### A search over biaxial strain in the (0001) plane for the wanted mean nearest-neighbour distance of Fe5Co4Ni (R-3m)

Take Fe5Co4Ni (R-3m). We change its biaxial strain in the (0001) plane until the mean nearest-neighbour distance is 2.4272 Å, within 0.0010 Å. The calculations are EAM, done in LAMMPS 22 Jul 2025. There are runs at 0, +0.75, +1.5 and +2.25 %. Those are the only settings we can use.

We start at 0 %. The result is 2.4537 Å. With the extreme setting yielding an excessive value in the first run, the remaining candidates all lie on a single side. The subsequent calculation at +0.75 % returns 2.4443 Å. The last two runs define a straight line. That line reaches the target around +2.11 %. So we go to +2.25 %, which gives 2.4268 Å. The target of 2.4272 Å is met. The setting is +2.25 %, with 2.4268 Å.